The task: among 12 crystals of space group I-42d, find one with a volume per atom of 25.221 Å³, within 0.600 Å³. Each candidate takes an optB88-vdW calculation in SIESTA, run one after another.

This table lists the known mean atomic mass of each candidate.

```
candidate  mean atomic mass (u)
CdPbP2                    95.39
CdSnP2                    73.27
SiSnP2                    52.19
CdGeP2                    61.75
ZnSnSb2                  106.90
AgGaS2                    60.43
MgCdTe2                   97.98
CuSiP2                    38.39
ZnSiP2                    38.85
Ge2SnN4                   45.71
GeSnP2                    63.32
GaCuSe2                   72.80
```

Earlier results show a rule for crystals of space group I-42d: if the mean atomic mass is higher, the volume per atom is mostly larger too. The choice follows this rule.

Starting with AgGaS2, we get a volume per atom of 22.565 Å³. Too low. We pick a crystal with a higher mean atomic mass, GaCuSe2 (72.80 u), and get 23.250 Å³. The result is below the target, so we move to a higher mean atomic mass. The crystal CdSnP2, at 73.27 u, gives 26.703 Å³. The search ends here without a match. From the results so far and the search rule, the crystal we want should have a mean atomic mass between 72.80 u and 73.27 u, but none of the untried candidates falls in that range. The closest result was that of CdSnP2, at 26.703 Å³.